## Which biaxial strain in its plane gives SnSb2Te4 (single layer) the wanted band gap

Here is how I found the biaxial strain in its plane at which SnSb2Te4 (single layer) has a band gap of 0.64 eV, to within 0.01 eV. All runs were done with PBE in FLEUR. Runs are possible only at -0.8, 0, +0.8 and +1.6 %, so that is the set of settings to choose from.

My starting point was 0 %, and the result there was 0.62 eV. This was below the target, but with only one run I could not tell which direction to take, so I tried +0.8 % next and got 0.59 eV. From a linear estimate based on the last two runs, the target should lie near -0.53 %, so I went to the nearest available setting, -0.8 %, and got 0.64 eV. Since this lies within the tolerance, the search was complete after three runs.